To see where the mean nearest-neighbour distance of Si3N4 (P6_3/m) comes to 1.7433 Å within 0.0010 Å, I varied the pressure and calculated each case with CHGNet 0.3.0 in the chgnet package. Any run I do has to be at one of 0, 3, 6 and 9 GPa, as no other settings are possible.

The first calculation was at 6 GPa. It came out at 1.7273 Å. The last result was too low, and since pressure usually brings the atoms closer together, 3 GPa was the sensible next setting. That run gave 1.7347 Å. Following a straight line through the last two results, I expected the target near -0.5 GPa. So I tried 0 GPa, the nearest setting, and got 1.7439 Å. That falls within the tolerance, so I did not need further runs. It took three runs in all.

I have put all of these runs in a table below, in the order they were done.

```
pressure (GPa),mean nearest-neighbour distance (Å)
6,1.7273
3,1.7347
0,1.7439
```